# Finding the biaxial strain in its plane that gives GeP (single layer) a chosen effective hole mass

The question is at which biaxial strain in its plane the effective hole mass of GeP (single layer) reaches 0.410 mₑ, within 0.020 mₑ. Calculations with GLLB-SC in GPAW answer it. All structures had first been relaxed with r2SCAN. Runs are available only at -1, -0.5, 0 and +0.5 %.

A first run is made at 0 %. The result is 0.558 mₑ. This lies above the target. To find the direction, a second run is made at -0.5 %. The result is 0.452 mₑ. The value moved toward the target but did not reach it. So the next run is at -1 %, further along. It gives 0.399 mₑ. This lies close enough to the target of 0.410 mₑ. The search stops after three runs. By interpolation between the runs, 0.410 mₑ itself would lie at about -0.896 %.